# Finding a crystal with a set minimum direct gap among crystals of three elements

Using PBE in ABINIT, I calculate the minimum direct gap of one candidate at a time, looking among 10 crystals of three elements for a value of 0.837 eV within 0.100 eV. All calculations start from structures relaxed with r2SCAN.

For guidance, here is the mean atomic mass of each candidate, known beforehand.

| candidate | mean atomic mass (u) |
|---|---|
| CsGeI3 (cubic perovskite) | 117 |
| BaTiO3 (R3m) | 47 |
| Zn2TeSe (R3m) | 84 |
| BaSr2Cl6 (P-6) | 58 |
| BaPCl (Cc) | 68 |
| Pb3SeS2 (I4/mmm) | 127 |
| CsPbI3 (cubic perovskite) | 144 |
| CaSnO3 (cubic perovskite) | 41 |
| Rb2SnCl6 (Fm-3m) | 56 |
| Zr3HfO8 (C2/m) | 48 |

Within crystals of three elements, earlier results link a higher mean atomic mass to a smaller minimum direct gap in most cases. I let this steer the search.

The first candidate is Zn2TeSe, and its minimum direct gap comes out as 0.568 eV. Too low. I pick BaPCl, with a lower mean atomic mass of 68 u, and get 0.808 eV. This crystal fits the requirement. Search complete.